The question here is which of 12 crystals of space group P4mm has a band gap of 0.4 eV, within 0.1 eV. The band gap is calculated one candidate at a time with HSE06 in VASP. For each candidate, the mean nearest-neighbour distance has been calculated before, and the values are given in the table below.

```
candidate	mean nearest-neighbour distance (Å)
TiSnO3	1.941
AgNbO3	2.057
PbTiO3	1.970
CsNbO3	2.108
YSc2InN4	2.237
BaTiSe3	2.646
CaNbNO2	1.996
SrNbNO2	2.040
Sc2AlInN4	2.124
KNbO3	2.079
BaTiS3	2.519
RbNbO3	2.082
```

Earlier results for crystals of space group P4mm show that those with a larger mean nearest-neighbour distance mostly have a lower value of the band gap. This was used to guide the choice of candidates. The first calculation is for Sc2AlInN4 and gives 1.3 eV. This is too high, so the next candidate has a larger mean nearest-neighbour distance: YSc2InN4, with 2.237 Å. It gives 1.4 eV. With YSc2InN4, the value moved away from the target instead of closer, which shows that the mean nearest-neighbour distance does not decide everything. The search therefore continues. Since the result is above the target, a crystal with a larger mean nearest-neighbour distance is chosen next. This is BaTiS3, whose mean nearest-neighbour distance is 2.519 Å, and it gives 0.4 eV. Since this lies within the tolerance, this crystal is the one being searched for.